Adjusting biaxial strain in the (001) plane to reach a chosen density in ZrHfNb2N4 (Pmm2)

This search looks for the biaxial strain in the (001) plane at which ZrHfNb2N4 (Pmm2) reaches a density of 9.19 g/cm³, within 0.02 g/cm³. I ran the calculations with PET-OMat-S in UPET. In this setup, runs are possible only at -2, -1, 0, +1 and +2 %.

I started at 0 % and obtained 9.31 g/cm³. At this point the result is too high. I know that stretching a crystal usually lowers its density, so the next setting to try is +1 %. It gave 9.19 g/cm³. The result lies within the tolerance of the target, so no further runs are needed.